# Finding the thickness of a film with (110) faces at which CaC2 (I4/mmm) has the desired minimum direct gap

Runs with PBEsol in Quantum ESPRESSO were used to locate the thickness of a film with (110) faces at which the minimum direct gap of CaC2 (I4/mmm) equals 1.40 eV to within 0.02 eV. We can run the calculations at 8.1, 10.8, 13.5 and 16.2 Å and at no other setting.

I started at 10.8 Å, which gives 1.54 eV. The value is above the target. With a single point the direction is unknown, so I tried 13.5 Å next, which gives 1.40 eV. That meets the target within the tolerance, and the search ends there.